The aim is to find the strain along [11-20] under uniaxial stress at which the uniaxial stress of Se (P3_221) reaches 0.345 GPa, within 0.040 GPa. Calculations with PBE+D4 in VASP are used to answer this. Only the settings -1.6, -0.8, +0.8 and +1.6 % were available for the runs.

We start at -0.8 %, where the calculation yields -0.194 GPa. At this point the result is too low. It is known that more stretching needs more tensile stress. This points the search toward +1.6 %, where the value is 0.333 GPa. The result lies within the tolerance, and the search is complete after two runs.